The question is: what biaxial strain in the (0001) plane brings the density of Zn2HgO3 (R3) to 7.467 g/cm³, to within 0.010 g/cm³? The calculations use SevenNet-0+D3(BJ) in SevenNet. Only the following settings can be used in a run: 0, +1.2, +2.4 and +3.6 %.

At 0 %, the first run gives 7.564 g/cm³. The next run uses +1.2 % and gives 7.471 g/cm³. This choice follows from two facts: the value so far is too high, and stretching a crystal usually lowers its density. This lies within the tolerance around the target, and the search is complete after two runs.